Selecting a crystal from crystals of space group C2/m by its mean nearest-neighbour distance

Among 12 crystals of space group C2/m, I look for one whose mean nearest-neighbour distance is 2.44 Å within 0.05 Å. Each candidate gets its own r2SCAN+rVV10 calculation in the unnamed code.

The candidates and their known mean atomic mass are as follows.

```
candidate   mean atomic mass (u)
H4C9N2O                     9.76
Sc6InN7                    34.47
NiH2O2                     18.54
Al2O3                      20.39
Mg4Zn2CdO7                 32.31
LiGaCo2O4                  32.32
TaMo2S6                    62.80
Sc4GaN5                    31.96
VCl2                       40.61
YNbO4                      40.97
Ga3SeS2                    58.71
CdPbS2                     95.93
```

I choose the next candidate using a trend seen earlier for crystals of space group C2/m: where the mean atomic mass is higher, the mean nearest-neighbour distance is mostly larger as well.

The search begins with H4C9N2O. Its mean nearest-neighbour distance is 1.20 Å. Too low, so I move to a higher mean atomic mass and pick TaMo2S6 (62.80 u). The result is 2.41 Å. The result lies within the tolerance, so this crystal is the one sought.